The question here is at which share of Cu replaced by Ag the volume per atom of Cu2O (Pn-3m) reaches 13.853 Å³, within 0.200 Å³. It is answered with PBEsol calculations in VASP 6.6.1. For this question the available runs cover 0, 25, 50, 75 and 100 % only.

The opening run is made at 100 % and comes out at 17.344 Å³. Too high at the extreme setting, so the next run moves inward. At 75 % the result is 16.082 Å³. A linear estimate from the last two results puts the target near 31 %, so the next run is at 25 %, the closest setting available, and gives 13.769 Å³. The value is close enough to the target of 13.853 Å³, which ends the search after three runs.

The following table gathers all of these runs in the order in which they were carried out.

```json
[
  {"share replaced (%)": 100, "volume per atom (Å³)": 17.344},
  {"share replaced (%)": 75, "volume per atom (Å³)": 16.082},
  {"share replaced (%)": 25, "volume per atom (Å³)": 13.769}
]
```